At which strain along [001] under uniaxial stress does the transverse strain of MnNi (P4/mmm) come to 0.4 %, within 0.1 %? This is determined below with PBEsol in Quantum ESPRESSO. The settings considered here are restricted to -1.5, -0.75, +0.75 and +1.5 %.

At +0.75 %, a value of -0.3 % is obtained.

It is known that a crystal that is stretched in one direction usually shrinks across it. With the current value too low, the calculation was therefore repeated at -0.75 %, which yielded 0.3 %.

The target of 0.4 % is thus reached at -0.75 %, with 0.3 %.